The question is which biaxial strain in the (001) plane brings the mean nearest-neighbour distance of VO2 (C2/m) to 1.817 Å, within 0.001 Å. Calculations with PBE in the unnamed code answer it. The available settings are -0.8, 0, +0.8 and +1.6 %. No others can be run.

The search starts at 0 %. The result is 1.811 Å.

The value so far is too low. It is known that stretching a crystal usually moves its atoms apart. This points to +1.6 %. The run there gave 1.823 Å.

The linear estimate from the last two runs is about +0.80 %. The closest setting on offer is +0.8 %. The result is 1.817 Å.

This meets the target of 1.817 Å within the tolerance. The search stops after three runs.

Run log, in order of execution:

| strain (%) | mean nearest-neighbour distance (Å) |
|---|---|
| 0 | 1.811 |
| 1.6 | 1.823 |
| 0.8 | 1.817 |